Screening crystals of space group P-43m by band gap

The task is to find, among 8 crystals of space group P-43m, one with a band gap of 1.008 eV ± 0.050 eV. Candidates are calculated one by one with TM in VASP.

For each candidate, the formation energy is already known from earlier calculations. The values follow.

| candidate | formation energy (eV/atom) |
|---|---|
| Cu3PSe4 | −0.009 |
| Cu3AsSe4 | −0.030 |
| ZnHg3Te4 | −0.130 |
| Ca4H7F | −1.036 |
| TaCu3Se4 | −0.202 |
| Zn3HgTe4 | −0.268 |
| Ca4H3F5 | −2.749 |
| ZnPb3Te4 | −0.075 |

Among crystals of space group P-43m, those with a higher formation energy mostly have a smaller band gap. Earlier results show this. The search uses it.

1. The search starts with Cu3AsSe4, whose band gap is 0.000 eV.
2. The result lies below the target. Next is Zn3HgTe4, with a lower formation energy of −0.268 eV/atom. It gives 0.984 eV.

This crystal is the one sought. No further candidates need checking.